Finding the biaxial strain in the (0001) plane that gives InGaZnO4 (R3m) a target mean nearest-neighbour distance

We want to find the biaxial strain in the (0001) plane that brings the mean nearest-neighbour distance of InGaZnO4 (R3m) to 2.0077 Å, give or take 0.0006 Å, using PBE+D3(BJ) in CP2K 2026.2. Runs can be done at -1.5, -0.75, 0, +0.75 and +1.5 %, but not at any setting in between or beyond.

At 0 %, the first result is 2.0052 Å. The current result is too low. Given that stretching a crystal usually moves its atoms apart, the setting +1.5 % is the sensible next step, and it yields 2.0101 Å.

Drawing a straight line through the last two points puts the target near +0.77 %, so we run at +0.75 %, the closest setting available, and get 2.0077 Å. That is close enough to the target of 2.0077 Å, so the search ends after three runs.